## A search over biaxial strain in the (11-20) plane for a target mean nearest-neighbour distance in Ni3S2 (R32)

For Ni3S2 (R32), we look for the biaxial strain in the (11-20) plane that gives a mean nearest-neighbour distance of 2.2267 Å, accepting a deviation of 0.0004 Å. The runs are done with UPET 0.3.1 at the PET-MAD-S 1.6 level. The runs can only be carried out at the following settings: 0, +1.2, +2.4 and +3.6 %.

We start at 0 % and obtain 2.2358 Å. The first run used a setting at one end of the available range, and its result came out too high. Only settings on one side are left to try, so the next run uses +1.2 %. It gives 2.2336 Å. Since the last step moved toward the target but fell short, we continue in the same direction to +2.4 %, which yields 2.2306 Å. A straight line through the two latest points gives about +4.0 %. We run the nearest available setting, +3.6 %, and get 2.2270 Å. Since this value is within the tolerance, we stop here, after four runs.

Below, the runs described in this section are listed in the order in which they were done.

\begin{tabular}{lr}
\hline
strain (\%) & mean nearest-neighbour distance (Å) \\
\hline
0 & 2.2358 \\
1.2 & 2.2336 \\
2.4 & 2.2306 \\
3.6 & 2.2270 \\
\hline
\end{tabular}